Search over share of Al replaced by Ga for a set distance to the site's neighbours of Al3Cu (C2/m)

The distance to the site's neighbours of Al3Cu (C2/m) should come to 2.7855 Å (tolerance 0.0007 Å). The share of Al replaced by Ga is varied, and each setting is calculated with PBEsol in the unnamed plane-wave code. We can set up runs at 0, 2.08, 3.33 and 5.56 % and at no other setting.

Starting at 0 %, the calculation gives 2.7702 Å. With the first run at the end of the range and the result too low, the search can only go one way. 3.33 % comes next and gives 2.7873 Å.

The target lies between the results at 0 % and 3.33 %, so 2.08 % is next. It gives 2.7856 Å. That is within the tolerance of the target, so the search stops here. By interpolation, the 2.7855 Å mark falls near 2.07 %.